Searching among crystals of three elements for a crystal with a target maximum zone-centre phonon frequency without LO shift

Target: a maximum zone-centre phonon frequency without LO shift of 362.83 cm⁻¹, within 20.00 cm⁻¹, among 15 crystals of three elements. Method: SG4 in VASP 6.6.1, one candidate per run.

Before the search starts, the mean nearest-neighbour distance of the candidates is already available from earlier calculations. The values are collected here.

| candidate | structure | mean nearest-neighbour distance (Å) |
|---|---|---|
| Sc2AlGa | P4/mmm | 2.888 |
| Ga2In5Sb7 | R3m | 2.745 |
| Al2SbAs | R3m | 2.511 |
| Ca2MgO3 | P-3m1 | 2.280 |
| Ga3InSb4 | P-43m | 2.674 |
| MgHg3Te4 | P-43m | 2.801 |
| ScCuSe2 | I-42d | 2.446 |
| Ga3InP4 | P-43m | 2.382 |
| BaSrTe2 | R-3m | 3.360 |
| Ga2In5As7 | R3m | 2.553 |
| SrSiO3 | cubic perovskite | 1.979 |
| Ba2Cu2O3 | C2/m | 1.988 |
| Sc2ZnGa | P4/mmm | 2.866 |
| ZrSiO4 | I4_1/amd | 1.713 |
| BiSbSe3 | C2/m | 2.694 |

The choice of candidates is guided by a trend seen in earlier results for crystals of three elements: where the mean nearest-neighbour distance is larger, the maximum zone-centre phonon frequency without LO shift is mostly lower.

1. Ga3InSb4 is calculated first, and its maximum zone-centre phonon frequency without LO shift is 208.98 cm⁻¹.
2. The value is too low, so the search turns to a smaller mean nearest-neighbour distance: Ga3InP4, at 2.382 Å, gives 357.19 cm⁻¹.

The result matches the target of 362.83 cm⁻¹ within the tolerance, and this crystal is the one sought. The search ends after two runs.